The task is set for MoSe2 (P6_3/mmc). At which biaxial strain in the (0001) plane does its band gap come to 0.796 eV, within 0.007 eV? Calculations with LDA in PySCF are used to answer this. Relaxation of the structures was done beforehand, with PBE+D3(BJ). Runs are possible only at -3, -1.5, 0, +1.5 and +3 %.

The starting point is 0 %. There, 0.700 eV is found. The value is too low. Which way to go cannot be told from one run. A second run at +3 % gives 0.659 eV. The last step went the wrong way. So the next run is made on the other side, at -3 %. It gives 0.794 eV. The result is close enough to 0.796 eV, and the search is complete.